The target is a film height of 4.896 Å for Ga6Te3Se2S (single layer), with a tolerance of 0.004 Å. The setting varied is strain along a shortest lattice vector under uniaxial stress, and each point is calculated with PET-MAD-S 1.6 in UPET. No settings other than 0, +1.5, +3 and +6 % can be run.

The first run, at 0 %, gives 4.914 Å. Too high a value from the first run, made at the outermost setting, leaves one side to search. Running +1.5 % next yields 4.894 Å. This is within the tolerance, so the search ends after two runs.